Pressure as a control parameter for the mean nearest-neighbour distance of Li2TiWO6 (R3)

This protocol describes a search for the pressure at which the mean nearest-neighbour distance of Li2TiWO6 (R3) equals 1.895 Å within 0.001 Å. All runs use PBE in GPAW. For this question, only the settings 0, 3, 6 and 9 GPa are open to us in the runs.

The first run, at 0 GPa, gives 1.905 Å. Known from physics: pressure usually brings the atoms closer together. With the current value too high, the search moves to 3 GPa and obtains 1.895 Å. The result is within the tolerance, which completes the search. In total we made two runs.